We look for a band gap of 5.21 eV, within 0.20 eV, among 11 crystals that contain tin. Each candidate is calculated separately. The method is HSE06, the unnamed program. Below is the formation energy of each candidate, as found in earlier calculations.

| candidate | formation energy (eV/atom) |
|---|---|
| PdSn2 (fluorite) | -0.4532 |
| ZnSnSbP (Cc) | -0.1669 |
| SnSiO4 (F-43m) | -2.0714 |
| ZrSn3O8 (I-42m) | -2.0207 |
| SrSnO3 (I4/mcm) | -2.2669 |
| ZrSnO4 (I4_1/a) | -2.5553 |
| SnPb4TeSe4 (R3m) | -0.5346 |
| InSn3 (I-42d) | 0.0903 |
| ZnSnP2 (I-42d) | -0.2635 |
| Li2SnF6 (P321) | -2.8374 |
| GeSn3 (I-42d) | 0.1802 |

We choose the next candidate with a rule from earlier results. For crystals that contain tin, the band gap is mostly smaller when the formation energy is higher. The first candidate is ZnSnSbP. Its band gap comes out as 0.88 eV. This lies below the target. So we move to a lower formation energy. SnSiO4 has -2.0714 eV/atom and gives 4.98 eV. Linear estimate puts the formation energy at about -2.1782 eV/atom, so SrSnO3 (-2.2669 eV/atom) is next. It gives 3.54 eV. The rule of thumb did not work for SrSnO3. Its result lies further from the target. The formation energy is only part of the story. We go on. With the value below the target, we turned to Li2SnF6, whose formation energy is lower at -2.8374 eV/atom, giving 8.01 eV. The straight line through the last two results reaches the target at a formation energy of about -2.4800 eV/atom, and ZrSnO4 (-2.5553 eV/atom) is closest among those left. It gives 5.08 eV. With this crystal the search is complete.